Objective: a lattice parameter c of 4.322 Å ± 0.001 Å for Rh (hcp), reached by adjusting the pressure. Method: PBEsol, run in VASP 6.6.1. Runs can only be made at the following settings: 0, 1.5, 3, 4.5 and 6 GPa.

The initial calculation is made at 0 GPa and returns 4.329 Å. Status: the value is too high. It is known that pressure usually shortens the lattice parameters. Setting 3 GPa lies on the side this indicates, and its result is 4.315 Å. The last two runs, joined by a straight line, point to roughly 1.5 GPa. Run at 1.5 GPa: 4.322 Å. The search ends here, since the result is close enough to the target. Total: three runs.